**Identification among crystals of four elements of a crystal with a given effective hole mass**

This entry records the search for a crystal, among 13 crystals of four elements, with an effective hole mass of 0.33 mₑ, within 0.08 mₑ. The effective hole mass is calculated with PBE in Quantum ESPRESSO, one candidate at a time. For each candidate, the band gap is available from earlier work and appears in the table below.

| candidate | structure | band gap (eV) |
|---|---|---|
| LaTaSi2O8 | I-4 | 3.113 |
| Ba4NaSb3O | I4/mcm | 0.628 |
| MgCd2TeSe2 | P3m1 | 0.666 |
| Al5InAs5P | Cm | 1.454 |
| MgHfSi2O7 | C2 | 4.958 |
| Al2GaAsP2 | Cm | 1.573 |
| CaZrAl2O6 | P4/mmm | 1.764 |
| CsAlTeSe | Fmmm | 2.131 |
| NaNb2HO6 | R3 | 2.824 |
| Lu6TaNbO14 | C2/m | 3.090 |
| Cs2Ca2BrCl5 | I4/mmm | 4.974 |
| Cs2SnPbI6 | P4/m | 1.050 |
| Mg3Sn2PbSe6 | C2/m | 0.553 |

For crystals of four elements, previous results show a tendency for the effective hole mass to be larger where the band gap is larger. This is used to guide the search.

For the first candidate, NaNb2HO6, the calculation yields 2.27 mₑ.

Too high, so Mg3Sn2PbSe6 is tried next, with a smaller band gap of 0.553 eV. Its result is 0.23 mₑ.

Linear estimation from the two latest results points to a band gap near 0.664 eV. The remaining candidate closest to this is MgCd2TeSe2 (0.666 eV), for which the result is 0.27 mₑ.

This crystal therefore meets the target of 0.33 mₑ within the tolerance and is the one sought.